Here the density of states near the Fermi level of HfPbPN (single layer) should come out at 0.50 states/eV per atom, within 0.01 states/eV per atom. The unknown is the biaxial strain in its plane. We search for it with PBE runs in GPAW 26.7.0. Only a fixed set of settings is allowed: -3, -1.5, 0, +1.5 and +3 %.

A first calculation at 0 % gives 0.31 states/eV per atom. That is too low. One run cannot show which way to go, so we try a second setting, at +1.5 %. It gives 0.23 states/eV per atom.

A linear estimate from the last two points puts the target near -3.6 %. We run at -3 %, the closest setting on offer, and get 0.49 states/eV per atom. This is within the tolerance, so the search ends.